This entry follows a search among 9 crystals that contain gallium for a Young's modulus of 59 GPa, to within 3 GPa. Each candidate was calculated in turn with MACE-MPA-0 in MACE. For reference, here is the mean nearest-neighbour distance of every candidate, taken from previous calculations.

```
candidate           mean nearest-neighbour distance (Å)
Ga4Co3Ir (Im-3m)                                 2.5454
Al2Ga4SbAs2P3 (Cm)                               2.4269
Ga2InBSb4 (P3m1)                                 2.5624
Al2GaIn9As12 (Cm)                                2.5990
AlGa4InP6 (R3)                                   2.4021
AlGa2As3 (P3m1)                                  2.4788
La2GaNi8Cu (P-6m2)                               2.5317
Zn2GaAgO4 (P2/m)                                 2.0323
AlGaIn3Sb5 (Cm)                                  2.7386
```

The choice is guided by earlier results for crystals that contain gallium. In these, crystals with a larger mean nearest-neighbour distance mostly have a lower Young's modulus.

The first candidate is AlGaIn3Sb5, whose Young's modulus comes out at 53 GPa. The value falls short, which points to a crystal with a smaller mean nearest-neighbour distance. Next is Al2GaIn9As12 (2.5990 Å), giving 59 GPa. This crystal is the one we were looking for, so the search stops here.